Using PBEsol in Quantum ESPRESSO 7.5, I calculate the band gap of one candidate at a time until one of 8 crystals of space group Pm reaches 1.217 eV, within 0.050 eV.

For each candidate, the mean nearest-neighbour distance is known from earlier calculations and is given here.

```
candidate   mean nearest-neighbour distance (Å)
TiWMo2Ge8                                2.5863
MgZn2CdSe4                               2.4784
Hf5GeN8                                  1.9975
LaYH2O4                                  1.6434
Be3CdO4                                  1.6597
CdZnS2                                   2.3789
SiC2N4                                   1.5015
BaSrTi2O6                                2.0633
```

I choose the next candidate using a trend from earlier results: in crystals of space group Pm, a larger mean nearest-neighbour distance mostly comes with a smaller band gap.

1. I begin the search with LaYH2O4 and obtain a band gap of 3.850 eV.
2. That is too high, so I turn to a crystal with a larger mean nearest-neighbour distance: TiWMo2Ge8, whose mean nearest-neighbour distance is 2.5863 Å. It gives 0.000 eV.
3. From the last two results, a straight line suggests a mean nearest-neighbour distance near 2.2882 Å. I take CdZnS2, the nearest of those left at 2.3789 Å, and obtain 1.244 eV.

So this is the crystal the search was after, and I stop here.